Among 10 crystals that contain titanium, which one has a transverse speed of sound of 3.6 km/s (within 0.1 km/s)? We compute candidates singly with r2SCAN in VASP. We start from the known mean atomic mass of all candidates:

```
candidate                  mean atomic mass (u)
Ti3AlC2 (P6_3/mmc)                        32.43
TiPd3 (Cu3Au type)                        91.78
TiO2 (I4_1/amd)                           26.62
TiS2 (Fd-3m)                              37.33
Ba2TiNbO6 (Fm-3m)                         51.14
TiPN3 (Amm2)                              24.17
TiNi3 (Cu3Au type)                        55.99
Ti6AlSnC2 (Fm-3m)                         45.69
BaTiO3 (cubic perovskite)                 46.64
TiPt3 (Cu3Au type)                       158.28
```

We let earlier results guide the choice: for crystals that contain titanium, the transverse speed of sound is mostly lower where the mean atomic mass is higher.

Ti6AlSnC2 comes first. Its transverse speed of sound is 3.8 km/s. Too high, so we turn to a higher mean atomic mass and pick TiNi3 (55.99 u). The result is 3.6 km/s. This meets the target 3.6 km/s, so this crystal is the one we look for. The search ends after two runs.